For HfTi2NbO8 (Cm), the biaxial strain in the (100) plane is sought at which the in-plane stress amounts to −1.86 GPa, with a tolerance of 0.40 GPa. Calculations with PBEsol in the unnamed plane-wave code serve to find it. The settings open to calculation are restricted to -1.6, -0.8, +0.8 and +1.6 %.

The starting point is +1.6 %, for which 4.39 GPa is found. The value obtained so far is too high. Since more stretching needs more tensile stress, the next run is made at −0.8 %, which gives −2.11 GPa. The tolerance is thereby met, and no further runs are needed. If the runs are interpolated, exactly −1.86 GPa corresponds to about −0.708 %.